## Tuning the lattice parameter a of CaBiI (Fmmm) by pressure

Using VASP 6.6.1 with PBE, we searched for the pressure that brought the lattice parameter a of CaBiI (Fmmm) to 6.938 Å, within a tolerance of 0.030 Å. Only the settings 0, 2, 4 and 6 GPa were available for the calculations.

A first calculation was performed at 0 GPa and yielded 7.183 Å. The value obtained so far was too high. Since pressure usually shortens the lattice parameters, the search moved to 2 GPa, which gave 6.922 Å. The target of 6.938 Å was thus met within the tolerance, and no further runs were made.